### Which of the crystals that contain phosphorus has the wanted effective hole mass?

We search 8 crystals that contain phosphorus for an effective hole mass of 0.249 mₑ, within 0.020 mₑ, calculating one candidate after another with r2SCAN+D4 as implemented in the unnamed code. Each candidate's band gap has been calculated before, and the values are gathered here.

```
candidate  structure  band gap (eV)
AlGa4InP6         R3          1.730
In2AsP         I-42d          0.601
GaIn2As2P         Cm          0.643
Al2AsP           R3m          1.719
In3AsP2        I-4m2          0.739
B2PN           P-6m2          0.562
SiBPN4            R3          4.806
B3PN2         Cmc2_1          3.338
```

Earlier results for crystals that contain phosphorus show that those with a larger band gap mostly have a larger effective hole mass, which helps guide the choice here.

1. First up is B2PN, which gives 0.115 mₑ.
2. That is too low, so we turn to a crystal with a larger band gap: In3AsP2, whose band gap is 0.739 eV. It gives 0.127 mₑ.
3. Since the result is below the target, the next candidate should have a larger band gap. We pick Al2AsP (1.719 eV), which gives 0.310 mₑ.

The search ended without a match. Going by the results so far and the rule that guided the search, the wanted crystal should have a band gap between 0.739 eV and 1.719 eV, but none of the untried candidates falls in that range. The closest result was that of Al2AsP, at 0.310 mₑ.